Screening films with (100) faces for a target work function

Using VASP with LDA, I determine which of 13 films with (100) faces has a work function of 4.1 eV, to within 0.1 eV, by calculating one candidate after another.

The table below lists the mean nearest-neighbour distance of each candidate, taken from earlier calculations.

| candidate | crystal structure | film | mean nearest-neighbour distance (Å) |
|---|---|---|---|
| InAg3Bi2(100) | – | 7 Å, Bi at the surface | 2.817 |
| SmGa2Pd2(100) | I4/mmm | 4.1 Å | 2.555 |
| LuNi2B2C(100) | I4/mmm | 6.8 Å | 1.799 |
| NiRhRu2(100) | – | 8 Å, Rh at the surface | 2.519 |
| TaNbSb2(100) | Imm2 | 7.3 Å | 2.739 |
| Mg2CdSn3(100) | – | 11 Å, Cd at the surface | 2.896 |
| Al4CuRh(100) | I422 | 11.9 Å | 2.474 |
| PtIrSi2(100) | – | 7 Å, Ir at the surface | 2.339 |
| ZrNiGe2(100) | Pmn2_1 | 3.9 Å | 2.471 |
| LaAuSb2(100) | P4/nmm | 8.8 Å | 2.866 |
| Ca2Au2Pb(100) | P4/mbm | 11.7 Å | 2.889 |
| CaBe2Ge2(100) | P4/nmm | 7.9 Å | 2.407 |
| ZrPtSi2(100) | Pmn2_1 | 4.1 Å | 2.490 |

I guide the choice by a trend seen in earlier results for films with (100) faces: those with a larger mean nearest-neighbour distance mostly have a smaller work function. I begin with Al4CuRh(100) and obtain a work function of 4.4 eV. Since the result exceeds the target, I choose SmGa2Pd2(100), with a larger mean nearest-neighbour distance of 2.555 Å. It yields 4.1 eV. That matches the target of 4.1 eV within the tolerance, and I stop after two runs.